# Searching among crystals that contain boron for a prescribed formation energy

To identify, among 16 crystals that contain boron, a crystal with a formation energy of −0.46 eV/atom to within 0.10 eV/atom, PBE+U calculations in VASP 6.6.1 are carried out for one candidate after another. The mean atomic mass is already known for every candidate and is listed in the following table.

```
candidate	structure	mean atomic mass (u)
CaCrB2O6	R-3	21.0
Eu5B4P6	P4/mbm	65.9
K2Cr2B2O7	P1	24.3
CdFe2B2O7	R-3c	29.8
Sr2CoB6O12	R-3	23.4
SrNi2B2O7	C2	28.2
Li4MnB2O6	Pnnm	15.4
GdRu4B4	P4_2/n	67.2
Gd6Al23B	I4/mmm	52.5
BaCo2B2O7	C2	32.4
Eu5Ge3B	P6_3/mcm	109.8
MnPb2B2O6	P2_1/c	53.4
Gd2Y6Rh5B12	C2/m	59.7
MnCoBO4	P2_1/c	27.0
GdCo4B	P6/mmm	67.3
Mg3Co3B4O12	R3	22.0
```

Among crystals that contain boron, a higher mean atomic mass has generally gone together with a higher formation energy in earlier results. The search makes use of this.

For BaCo2B2O7, the first crystal calculated, the formation energy is −2.31 eV/atom. The next candidate, GdCo4B, has a higher mean atomic mass, namely 67.3 u, since the last result was too low. Its value is −0.27 eV/atom. On a linear estimate from the last two results, the target corresponds to a mean atomic mass of roughly 64.0 u. The closest remaining candidate is Eu5B4P6, at 65.9 u, which yields −0.34 eV/atom. The value lies above the target, and Gd2Y6Rh5B12, whose mean atomic mass of 59.7 u is lower, is tried next. The result is −0.45 eV/atom. This is the crystal that was looked for, and no further candidates need be examined.